**The effective electron mass across crystals of four elements and how to locate a target value**

Among 12 crystals of four elements, we look for an effective electron mass of 1.2 mₑ, within 0.1 mₑ. The effective electron mass of each candidate is calculated in turn, with MS2 in VASP. Before starting, it helps to look at what is already known. The minimum direct gap of each candidate has been calculated before and is given below.

\begin{tabular}{lr}
\hline
candidate & minimum direct gap (eV) \\
\hline
CaGeSn2O6 (P4/mmm) & 2.716 \\
Sc3AlGaN5 (Cm) & 1.793 \\
Si5GeSnC5 (R3) & 2.550 \\
YScInN3 (Imm2) & 1.854 \\
Sr2ZrHfO6 (C2/m) & 4.161 \\
KLiNb2O6 (R32) & 2.158 \\
Al3Ga2Sb4As (Imm2) & 0.869 \\
Sc2AlGaO6 (R3) & 4.907 \\
Sc3AlInN5 (Cm) & 1.810 \\
Hf2SiPbO8 (P2) & 2.390 \\
NbPb2BiO6 (Pmm2) & 1.693 \\
Sc3AlInN5 (R3m) & 1.971 \\
\hline
\end{tabular}

Among crystals of four elements, a larger minimum direct gap has mostly gone with a larger effective electron mass in earlier results. This tells us where to look first.

1. The search starts at KLiNb2O6, and the effective electron mass we obtain is 0.5 mₑ.
2. We fell short, so next comes Sr2ZrHfO6, whose minimum direct gap of 4.161 eV is larger. Its result is 0.6 mₑ.
3. To bring the result up, we pick a crystal with a larger minimum direct gap, namely Sc2AlGaO6 at 4.907 eV. The calculation gives 2.4 mₑ.

After three runs, the search ends without a match. The results so far, together with the rule that guided the search, place the wanted crystal at a minimum direct gap between 4.161 eV and 4.907 eV, but none of the untried candidates falls in that range. The closest result was that of Sr2ZrHfO6, at 0.6 mₑ.